### Finding a crystal with a target lattice thermal conductivity at 300 K among crystals that contain cobalt

This section identifies a crystal among 8 crystals that contain cobalt whose lattice thermal conductivity at 300 K equals 33.01 W/(m K) within 0.50 W/(m K). Each candidate is calculated in turn with PBEsol in VASP.

The table below gives the Debye temperature of every candidate from earlier calculations.

\begin{tabular}{lrr}
\hline
candidate & structure & elastic Debye temperature (K) \\
\hline
ZrCoBi & half-Heusler & 321.0 \\
TiCoAs & half-Heusler & 506.8 \\
TaCoSn & half-Heusler & 363.8 \\
NaCoO2 & R-3m & 672.2 \\
ZrCoSb & half-Heusler & 403.2 \\
ZrCoAs & half-Heusler & 444.8 \\
TiCoBi & half-Heusler & 314.1 \\
TiCoSb & half-Heusler & 425.1 \\
\hline
\end{tabular}

Among crystals that contain cobalt, earlier results indicate that the Debye temperature and the lattice thermal conductivity at 300 K mostly rise together, with a higher Debye temperature pointing to a higher lattice thermal conductivity at 300 K. This guides the search.

The search begins with ZrCoSb, which yields 23.75 W/(m K). Since the result is too low, the next candidate has a higher Debye temperature. TiCoAs (506.8 K) gives 32.98 W/(m K). This makes it the crystal sought, and the search stops here.